## Tuning the density of Sn4Pb2Se3S3 (P2/m) by biaxial strain in the (001) plane

Calculations with MACE-MPA-0 in MACE 0.3.16 are used to find a suitable biaxial strain in the (001) plane for Sn4Pb2Se3S3 (P2/m). The target is a density of 6.14 g/cm³. The tolerance is 0.01 g/cm³. The available settings are limited to -0.8, 0, +0.8 and +1.6 %.

A first calculation is made at 0 %. It returns 6.20 g/cm³. The value so far is too high. Since stretching a crystal usually lowers its density, the next setting is taken from the side this points to. That setting is +0.8 %. It gives 6.17 g/cm³. A linear estimate from the last two runs puts the target near +1.60 %. The closest setting that can be used is +1.6 %. It gives 6.14 g/cm³. The target of 6.14 g/cm³ is reached within the tolerance. The search stops after three runs.